Using VASP with PBE, the surface energy is calculated for one candidate at a time, to find which of 13 films that contain gallium has a value of 0.394 J/m², within 0.040 J/m².

Earlier calculations give the mean nearest-neighbour distance for every candidate, as shown in the following table.

```
candidate	crystal structure	film	mean nearest-neighbour distance (Å)
GaInAs2(11-20)	P3m1	4.2 Å	2.4834
Ga2In3As5(010)	Cm	8.5 Å	2.5365
Ga2AsP(100)	Pmn2_1	5.9 Å	2.3852
GaAuAsP(11-20)	R3m	5.8 Å	2.3950
AlGaInAs3(010)	Cm	8.3 Å	2.5009
Al2Ga3AsP4(100)	Imm2	3.9 Å	2.3190
GaInSb2(010)	Cm	8.7 Å	2.8368
GaBi(110)	zinc blende	6.8 Å	2.7870
GaInN2(110)	I-42d	6.8 Å	1.9660
Al2GaSb2As(100)	Imm2	8.6 Å	2.5456
GaPd2(010)	Pnma	6.2 Å	2.5519
Al2Ga3Sb5(100)	I-4m2	4.4 Å	2.6447
AlGa2SbP2(100)	I-4m2	6.1 Å	2.4291
```

For films that contain gallium, previous calculations suggest that a larger mean nearest-neighbour distance usually goes together with a smaller value of the surface energy. The search made use of this trend. The first calculation is for GaInN2(110) and gives 1.416 J/m². The result lies above the target, so GaPd2(010) is tried next, as its mean nearest-neighbour distance is larger (2.5519 Å). It gives 1.328 J/m². Since the result is above the target, a crystal with a larger mean nearest-neighbour distance is chosen next. This is GaBi(110), whose mean nearest-neighbour distance is 2.7870 Å, and it gives 0.331 J/m². The result lies below the target, so Al2Ga3Sb5(100) is tried next, as its mean nearest-neighbour distance is smaller (2.6447 Å). It gives 0.401 J/m². This is within the tolerance of the target, so this crystal is the one that was looked for.